You want to know what strain along [0001] under uniaxial stress brings the mean nearest-neighbour distance of TaNb4N5 (P-6m2) to 2.2073 Å, give or take 0.0010 Å. I find out with PBEsol in VASP. I can run the calculations at -2, -1, 0, +1 and +2 % and at no other settings.

The first run, at +2 %, gives 2.2279 Å.
The value so far is too high. Since stretching a crystal usually moves its atoms apart, I move to +1 %, which gives 2.2209 Å.
From the last two runs, a linear estimate gives about −0.9 %. The nearest available setting is −1 %, and there I get 2.2073 Å.
That result is close enough to 2.2073 Å, and the search ends after three runs.

The table below lists all the runs I describe above, in the order I ran them.

| strain (%) | mean nearest-neighbour distance (Å) |
|---|---|
| 2 | 2.2279 |
| 1 | 2.2209 |
| −1 | 2.2073 |